We have 12 crystals that contain aluminium and want the one whose estimated Vickers hardness is 5.56 GPa, give or take 0.20 GPa. Each candidate is calculated separately with PBEsol in the unnamed code.

The bulk modulus of every candidate is available from previous calculations, listed below.

| candidate | bulk modulus (GPa) |
|---|---|
| AlIn3P3N (P3m1) | 80 |
| AlGa2P3 (I-4m2) | 86 |
| Al2Ga4P5N (C2) | 96 |
| AlGaSbP (Pm) | 66 |
| AlIn3SbAsP2 (Pmm2) | 60 |
| Al2GaInP4 (Pm) | 80 |
| AlGa3InSb5 (R3m) | 49 |
| AlGa4Sb5 (I-4m2) | 52 |
| AlIn2Sb3 (Imm2) | 46 |
| Al6SbAs4P (Cm) | 71 |
| AlB3As2P2 (Fmm2) | 127 |
| AlGa2Sb2As (C222_1) | 58 |

A rule of thumb from earlier work on crystals that contain aluminium: where the bulk modulus is higher, the estimated Vickers hardness is mostly higher. This guides the choice here. First up is AlGa4Sb5, with an estimated Vickers hardness of 4.67 GPa. To bring the value up, the next candidate needs a higher bulk modulus. That is AlIn3SbAsP2, with 60 GPa, which gives 4.46 GPa. With AlIn3SbAsP2 the value went the wrong way, which shows that the bulk modulus is not the only factor. We are below the target, so I chose Al6SbAs4P, which has a higher bulk modulus (71 GPa). The calculation gives 5.59 GPa. So this crystal is the one, found after three runs.